Using PBEsol in VASP, I look for the biaxial strain in the (0001) plane at which Ti2MnSnO6 (R3) reaches an effective hole mass of 2.425 mₑ, within 0.030 mₑ. Runs are available at 0, +0.5, +1 and +1.5 % and at no other settings.

My first run is at 0 %. It gives 2.240 mₑ.

My first run used the setting at one end of the range, and its result came out too low. That leaves only settings on one side, so I ran +0.5 % next, which gives 2.411 mₑ.

The value is close enough to 2.425 mₑ, so I end the search after two runs.